Our question: at what biaxial strain in the (0001) plane does the volume per atom of Ti2TaCo8W (R3m) reach 12.84 Å³, within 0.02 Å³? We answer it with EAM calculations in LAMMPS. Our choice is limited to -1, 0, +1 and +2 %. Any other setting is outside what we can compute.

Our starting point is +1 %. There the value is 13.14 Å³. We are too high at the moment. Recall that stretching a crystal usually gives it more volume. This points us to 0 %, which gives 12.99 Å³. A linear estimate from the last two runs puts the target near −1.0 %. We take the closest setting we have, −1 %. The result is 12.85 Å³. This is close enough to the target of 12.84 Å³. We stop here.